At what pressure does the lattice parameter a of H4CSN2 (Pnma) come to 6.28 Å, within 0.06 Å? To find out, calculations were run with r2SCAN+D4 in the unnamed code. Calculations are available only at the settings 0, 2, 4, 6 and 8 GPa.

At 0 GPa, the first calculation yields 7.43 Å. The value so far is too high. Since pressure usually shortens the lattice parameters, the next run used 4 GPa, which gave 6.66 Å. A linear estimate from the last two results places the target near 6.0 GPa. The closest setting that can be used is 6 GPa, and it yields 6.45 Å. The last two results, joined by a straight line, point to about 7.6 GPa. Since the nearest available setting is 8 GPa, the next run is made there. It gives 6.30 Å. This meets the target of 6.28 Å within the tolerance, and the search concludes after four runs.